Runs with PBEsol in GPAW 26.7.0 search for the strain along [111] under uniaxial stress that brings the density of SiC (zinc blende) to 3.13 g/cm³, within 0.01 g/cm³. At 0, +1.5, +3 and +4.5 % a run is possible, and at no other setting.

A first calculation at 0 % returns 3.20 g/cm³.

Current value: too high. It is known that stretching a crystal usually lowers its density. Accordingly, +3 % comes next and gives 3.13 g/cm³.

This lies within the tolerance. Done in two runs.